This page records a search among 14 crystals that contain silicon for a shear modulus of 72.30 GPa (tolerance 4.00 GPa). Each candidate was calculated individually with r2SCAN as implemented in VASP. The table below gives, for each candidate, the volume per atom obtained in earlier calculations.

```
candidate,volume per atom (Å³)
Si5C (P3m1),16.7
CoSi (P2_13),10.5
SiSn (wurtzite),27.2
NbCoSi (half-Heusler),14.6
Cd2SiGeP4 (I-4),21.8
Ca3SiS (Imma),28.5
ZrSi2 (Cmcm),16.8
BaSiO3 (cubic perovskite),10.9
Cd2Si2SbAs3 (C2),25.5
Mn3Si (Cu3Au type),12.6
PdSi (CsCl type),14.0
SrSi2 (P4_132),23.4
CdSiO3 (R-3c),9.2
Si3C (Imm2),14.8
```

For crystals that contain silicon, earlier results indicate that the shear modulus is mostly lower where the volume per atom is larger. The choice of candidates follows this tendency. Starting with Mn3Si, the result is 95.40 GPa. The next candidate is Si5C, selected for its larger volume per atom of 16.7 Å³, since the previous value was too high. Its result is 73.29 GPa. This crystal meets the target within the tolerance and is the one sought.